The goal is a crystal with a minimum direct gap of 1.7 eV, within 0.1 eV. The candidates are 12 crystals that contain aluminium. We compute them one after another with r2SCAN in GPAW.

Previous calculations provide the volume per atom for all candidates. The table below collects them.

\begin{tabular}{lr}
\hline
candidate & volume per atom (Å³) \\
\hline
Al6AsP5 (C222) & 20.96 \\
AlGa2As3 (I-4m2) & 22.92 \\
Al2HgS4 (I-4) & 22.87 \\
LaAlO3 (cubic perovskite) & 10.92 \\
AlIn3As2P2 (C2) & 25.53 \\
AlIn2N3 (Imm2) & 13.65 \\
BeAl2P2S (P-6m2) & 18.70 \\
AlGaSe2 (I4/mcm) & 23.65 \\
Zn4AlInO7 (P6\_3/mmc) & 11.49 \\
AlBPN (P3m1) & 11.50 \\
LiAlSn (half-Heusler) & 22.02 \\
LuScAl2O6 (Fm-3m) & 9.66 \\
\hline
\end{tabular}

The choice of candidates follows a trend in earlier results for crystals that contain aluminium. There, a larger volume per atom mostly comes with a smaller minimum direct gap.

We start with AlIn2N3, which gives 0.9 eV.

This falls short of the target. The next candidate has a smaller volume per atom. We choose LaAlO3, with 10.92 Å³, which yields 4.1 eV.

A linear estimate from the last two results suggests a volume per atom near 12.97 Å³. The closest remaining candidate is AlBPN, with 11.50 Å³. Its result is 1.7 eV.

The search is complete after three runs, as this crystal meets the target within the tolerance.